# Finding the pressure that gives HfTiO4 (P-4m2) a target lattice parameter a

The goal is the pressure that brings the lattice parameter a of HfTiO4 (P-4m2) to 3.4234 Å, within 0.0040 Å. We calculate with PBE in VASP. Runs exist only at the following settings: 0, 5, 10 and 20 GPa.

At 0 GPa, the first calculation yields 3.5013 Å. So far the result is too high. Because pressure usually shortens the lattice parameters, the next run uses 5 GPa and obtains 3.4791 Å. Drawing a straight line through the last two results, we expect the target at about 17.5 GPa. The run at 20 GPa, the nearest option, yields 3.4225 Å. This value falls within the tolerance of the target, so the search ends here after three runs.